Calculations with PET-MAD-S 1.6 in UPET are used to search 10 crystals of three elements for one with a Debye temperature of 242 K, within 10 K. Only one candidate is calculated at a time. For each candidate, the mean nearest-neighbour distance has been calculated previously. These values are collected in the table.

| candidate | structure | mean nearest-neighbour distance (Å) |
|---|---|---|
| ZnPtSe2 | C2/m | 2.41 |
| Zr7C3N4 | R-3m | 2.30 |
| Ca2AgSb | Heusler | 3.27 |
| Hf5TiSi4 | P4/m | 2.59 |
| In4Sb3P | P-43m | 2.69 |
| ZnPb3Te4 | Cmmm | 3.10 |
| AlIn3As4 | P-43m | 2.54 |
| Hf3C2N | C2/m | 2.29 |
| AlB2As3 | I-4m2 | 2.17 |
| Mg10TlCd | C2 | 3.13 |

The selection is guided by earlier results for crystals of three elements, in which a larger mean nearest-neighbour distance mostly accompanies a lower Debye temperature.

1. The first candidate chosen is Hf3C2N. Its Debye temperature is calculated as 516 K.
2. The value lies above the target. A candidate with a larger mean nearest-neighbour distance is therefore needed, and Mg10TlCd, with 3.13 Å, is calculated, giving 272 K.
3. The linear estimate from the last two results is a mean nearest-neighbour distance of about 3.23 Å. Since Ca2AgSb, at 3.27 Å, is the closest candidate remaining, it is calculated next, giving 238 K.

This crystal is therefore the one sought, and the search is ended.